## Adjusting share of Al replaced by B to obtain a given volume per atom for AlP (zinc blende)

For AlP (zinc blende), we seek the share of Al replaced by B that brings the volume per atom to 18.35 Å³, allowing a deviation of 0.50 Å³. The values come from VASP calculations with PBE. Calculations are available at 0, 25, 50, 75 and 100 % and at no other settings.

The first run, at 75 %, gives 13.94 Å³. The value falls short of the target, but one run alone does not reveal which way the setting should change. A second run at 50 % gives 16.02 Å³. According to a straight line through the two most recent results, the target lies at about 22 %. Since the nearest setting available is 25 %, the next run is made there and gives 18.35 Å³. Since this falls within the tolerance, the search is complete.